## Finding the biaxial strain in the (001) plane that gives Rb2BrCl (P4/mmm) a chosen minimum direct gap

In this search, the setting that changes is the biaxial strain in the (001) plane, and the goal is a minimum direct gap of 6.518 eV for Rb2BrCl (P4/mmm), within 0.006 eV. All runs use G0W0@PBE in ABINIT. These calculations start from structures that had already been relaxed, using PBE rather than the method applied here. Only the following settings can be computed: -1.5, 0, +1.5 and +3 %.

Starting at 0 %, the calculation returns 6.553 eV.

Since the result lies above the target and one run says nothing about the trend, a second run follows at −1.5 %. The result is 6.586 eV.

Drawing a straight line through the two most recent results points to about +1.6 %. We take the closest setting, +1.5 %, and get 6.514 eV.

This is close enough to the target of 6.518 eV, so the search stops after three runs.

A summary of all these runs, in the order in which they were made, is given in the table.

```
strain (%),minimum direct gap (eV)
0,6.553
-1.5,6.586
1.5,6.514
```